The minimum direct gap of MoSe2 (P6_3/mmc) as a function of number of layers

The task is to find the number of layers at which MoSe2 (P6_3/mmc) has a minimum direct gap of 2.063 eV, to within 0.005 eV. The calculations use HSE06@PBE in GPAW 26.7.0. These calculations start from structures relaxed with PBE+D3(BJ). The choice of settings is limited to 1, 2, 3 and 5 layers.

A first run at 2 layers returns 2.116 eV.

Too high, but a single point does not tell the direction. The second run, at 5 layers, gives 2.066 eV.

This falls within the tolerance. The search is complete after two runs.